**Screening of crystals of two elements for a specified minimum direct gap**

The task is to find which of 8 crystals of two elements has a minimum direct gap of 1.2 eV, to within 0.1 eV. The minimum direct gap is calculated for one candidate at a time with mBJ in VASP. Relaxed structures from r2SCAN+rVV10 served as the starting point for these calculations. The mean atomic mass of each candidate is already known and is listed below.

| candidate | structure | mean atomic mass (u) |
|---|---|---|
| MoO3 | P2_1/m | 36 |
| GeSe | Pnma | 76 |
| SnSe | Cmcm | 99 |
| ZnS | Cmcm | 49 |
| PbS | Cmcm | 120 |
| CS2 | rutile | 25 |
| Se2C | Pa-3 | 57 |
| MgS | Cmcm | 28 |

Past results for crystals of two elements suggest that a higher mean atomic mass mostly means a smaller minimum direct gap, and this is used to guide the search.

The first candidate is SnSe, with a minimum direct gap of 0.7 eV.

The value falls short of the target. We therefore moved to Se2C, whose mean atomic mass is lower at 57 u, and obtained 2.9 eV.

Being too high, this points towards a higher mean atomic mass. The candidate GeSe, with a mean atomic mass of 76 u, gives 1.2 eV.

The result lies within tolerance of the target of 1.2 eV, so the search closes with this crystal.